In this exercise, the phonon-limited resistivity at 300 K of 12 crystals that contain phosphorus is calculated candidate by candidate with PBEsol in the unnamed plane-wave code, until one is found at 28.95 μΩ cm within 2.00 μΩ cm.

The Drude plasma energy of each candidate is known from earlier calculations and is listed in the following table.

| candidate | structure | Drude plasma energy (eV) |
|---|---|---|
| Hf2PC | P-3m1 | 3.670 |
| HfMoPC | P3m1 | 3.198 |
| CaNi2P2 | I4/mmm | 4.680 |
| SnP | rock salt | 8.916 |
| In2SbP | R-3m | 6.593 |
| CaRh2P2 | I4/mmm | 3.039 |
| TaNbMoP3 | P-6 | 3.885 |
| TaP | NiAs type | 3.383 |
| Nb2P3 | P-6m2 | 3.064 |
| BaRh2P2 | I4/mmm | 4.286 |
| SrRh2P2 | I4/mmm | 4.356 |
| BaNi2P2 | I4/mmm | 5.099 |

Since earlier results for crystals that contain phosphorus show that a higher Drude plasma energy mostly accompanies a lower phonon-limited resistivity at 300 K, we let the Drude plasma energy guide the choice. We begin with CaRh2P2, for which the calculation gives 54.54 μΩ cm. The result exceeds the target. We therefore turn to BaNi2P2, whose Drude plasma energy is higher at 5.099 eV, and obtain 29.69 μΩ cm. This meets the requirement, and the search is complete after two runs.